## Which of the crystals of space group P6_3/mmc has the wanted transverse speed of sound

The task here is to find, among 12 crystals of space group P6_3/mmc, a crystal whose transverse speed of sound is 3.556 km/s within 0.100 km/s. Each candidate is calculated in turn with PBEsol in GPAW 26.7.0. For each candidate, the volume per atom is already known from earlier calculations, and we list it below.

| candidate | volume per atom (Å³) |
|---|---|
| Y | 30.8 |
| TiBeSi | 12.4 |
| Mg | 22.5 |
| TaBeSi | 12.7 |
| NaLiS | 17.5 |
| WN2 | 9.4 |
| KHgSb | 33.7 |
| Li2MgPb | 22.1 |
| Na3Bi | 30.5 |
| RbLiS | 24.6 |
| Ta2Al3Ni | 14.5 |
| Ta2Al3Pt | 15.3 |

Earlier results for crystals of space group P6_3/mmc show that those with a larger volume per atom mostly have a lower transverse speed of sound. We use this to guide the choice among the candidates.

We begin with Y, whose transverse speed of sound comes out at 2.336 km/s. Too low. Following the rule of thumb, we move to a smaller volume per atom and calculate Li2MgPb (22.1 Å³), which gives 2.154 km/s. Here the rule of thumb fails, since Li2MgPb lies further from the target than before. Other factors besides the volume per atom play a part, and the search continues. We are below the target, so a crystal with a smaller volume per atom comes next. For TiBeSi, with 12.4 Å³, the value is 5.353 km/s. From a straight line through the two latest results, the target should be near a volume per atom of 17.8 Å³. The nearest candidate left is NaLiS, at 17.5 Å³, with a result of 3.411 km/s. If the value changed linearly with the volume per atom, the target would lie at about 17.1 Å³. Of the candidates still open, Ta2Al3Pt (15.3 Å³) is the closest, and it gives 3.142 km/s. Contrary to the rule of thumb, Ta2Al3Pt takes us further from the target. The volume per atom evidently does not decide the matter alone, and we continue. Since the value is too low, we choose TaBeSi, which has a smaller volume per atom of 12.7 Å³. The calculation yields 3.601 km/s. Since the result falls within the tolerance, the search ends with this crystal.